We search 11 crystals of the Cu3Au type for one with a Debye temperature of 312 K, within 10 K, and calculate each candidate in turn with AM05 in VASP. The following table gives the mean nearest-neighbour distance of the candidates, taken from earlier calculations.

| candidate | mean nearest-neighbour distance (Å) |
|---|---|
| MnPt3 | 2.732 |
| InIr3 | 2.779 |
| MnNi3 | 2.475 |
| ScPt3 | 2.790 |
| ScIn3 | 3.152 |
| CoPt3 | 2.700 |
| NiPt3 | 2.697 |
| ScGa3 | 2.862 |
| Au3Pd | 2.842 |
| Co3Pt | 2.544 |
| NiAu3 | 2.787 |

For crystals of the Cu3Au type, earlier results link a larger mean nearest-neighbour distance to a lower Debye temperature in most cases, and we pick candidates accordingly.

1. For MnNi3, the first candidate, we get 522 K.
2. Since the value is too high, we try Au3Pd, which has a larger mean nearest-neighbour distance (2.842 Å). It gives 184 K.
3. Fitting a straight line to the last two results gives about 2.703 Å for the mean nearest-neighbour distance. The closest candidate left is CoPt3 (2.700 Å), which yields 330 K.
4. A straight line through the last two results puts the target at a mean nearest-neighbour distance of about 2.718 Å. Of the crystals left, MnPt3 comes nearest, with 2.732 Å. It gives 336 K.
5. Contrary to the rule of thumb, the value for MnPt3 lies further off, so the mean nearest-neighbour distance is not the whole story. We need a lower result, so we take InIr3, with a larger mean nearest-neighbour distance of 2.779 Å. The calculation gives 308 K.

This is the crystal we look for, and no further candidates are needed.